For ReMoSeS3 (single layer), we search for the biaxial strain in its plane that yields a density of states near the Fermi level of 0.574 states/eV per atom, allowing a deviation of 0.004 states/eV per atom. Each trial is a calculation with PBEsol in GPAW 26.7.0. It should be kept in mind that the geometries come from a prior relaxation with PBE. A run is possible at each of -1, -0.5, 0, +0.5 and +1 %, and these are the only settings we can use.

Starting at 0 %, we obtain 0.552 states/eV per atom.

So far the value is below the target. To learn which way to go, we make a second run at +1 %, and it returns 0.597 states/eV per atom.

The linear estimate based on the two most recent runs is about +0.49 %. Since +0.5 % is the nearest setting available, we calculate there and find 0.575 states/eV per atom.

At +0.5 % we obtain 0.575 states/eV per atom, close enough to 0.574 states/eV per atom, so the search is complete after three runs.